The Fermi velocity of VWN2 (Imm2) is to be brought to 3.91 ×10⁵ m/s, with a tolerance of 0.01 ×10⁵ m/s, by varying the strain along [001] under uniaxial stress. All values are obtained from PBEsol calculations in FLEUR MaX-R8.1. The crystal structures had been relaxed with PBE before these calculations were made. It is assumed that runs are possible at 0, +0.8, +1.6 and +2.4 % and at no other settings.

The search is begun at +0.8 %, where 3.86 ×10⁵ m/s is found. A value below the target is obtained, and a second point is needed to see the trend. At 0 %, the result is 3.93 ×10⁵ m/s. The search is ended without success. Although 3.91 ×10⁵ m/s is bracketed by the results for 0 % and +0.8 %, both lie outside the tolerance. The best available setting is 0 %, with 3.93 ×10⁵ m/s, while interpolation suggests that the target would be reached at about +0.23 %.